Which of 8 crystals that contain carbon has a Young's modulus of 475.31 GPa, within 10.00 GPa? We calculate the Young's modulus with r2SCAN+D3(BJ)-ATM in the unnamed code, one candidate at a time.

For each candidate, the volume per atom is known from earlier calculations, as shown in the table.

| candidate | structure | volume per atom (Å³) |
|---|---|---|
| Zr2CN | P4/mmm | 12.474 |
| K2PdC2 | P-3m1 | 23.384 |
| ZrTaC2 | P4/mmm | 11.902 |
| ZrC | rock salt | 12.985 |
| TaC | zinc blende | 13.853 |
| ZrTa3C4 | Pm-3m | 11.449 |
| Zr3TaC4 | Pm-3m | 12.407 |
| TaC | P6_3/mmc | 12.957 |

To choose the next candidate, we use a trend seen in earlier results for crystals that contain carbon: those with a larger volume per atom mostly have a lower Young's modulus. Our first run is for ZrC, which gives 419.15 GPa. We need a higher result, which points to a smaller volume per atom. ZrTaC2, with 11.902 Å³, gives 507.43 GPa. A linear estimate gives a volume per atom of about 12.296 Å³ for the target. The nearest remaining candidate is Zr3TaC4 (12.407 Å³), which gives 471.94 GPa. The result is within the tolerance, and this crystal is the one the search was after.